# Searching crystals that contain phosphorus for a target formation energy

Among 15 crystals that contain phosphorus, one with a formation energy of −0.4225 eV/atom (tolerance 0.0400 eV/atom) is sought. Each candidate is calculated separately, PBEsol in Quantum ESPRESSO 7.5.

Each candidate's volume per atom is already known from earlier calculations, as listed below.

| candidate | structure | volume per atom (Å³) |
|---|---|---|
| Si3P4 | P-43m | 18.165 |
| Ga2InSbP2 | P3m1 | 24.415 |
| TiGaP | P-62m | 14.963 |
| Al4GaP4N | Imm2 | 18.140 |
| B2PN | Pmn2_1 | 8.550 |
| Mg2MoP2F | P-6m2 | 16.793 |
| In3AsP2 | Cm | 26.238 |
| Nb2Mo2P3C | P3m1 | 13.675 |
| Al3In2P5 | Imm2 | 22.225 |
| Al7GaP8 | R3m | 20.399 |
| AlB3P4 | P-43m | 13.666 |
| In4SbAs2P | P-42m | 28.963 |
| Zr4AuP | P4/mcc | 19.137 |
| Ga3Bi2P | I-4m2 | 27.450 |
| BPS2O2 | C2 | 14.944 |

The choice of candidates follows a trend seen earlier for crystals that contain phosphorus. Those with a larger volume per atom mostly have a higher formation energy.

1. First candidate: Ga2InSbP2, formation energy −0.1308 eV/atom.
2. Too high, so a crystal with a smaller volume per atom is next: Al7GaP8 (volume per atom 20.399 Å³). It gives −0.5566 eV/atom.
3. From the last two results on a straight line, the target lies at about 21.664 Å³ in volume per atom. The run on Al3In2P5 (22.225 Å³) gives −0.4204 eV/atom.

This crystal is the one that was looked for, and the search ends.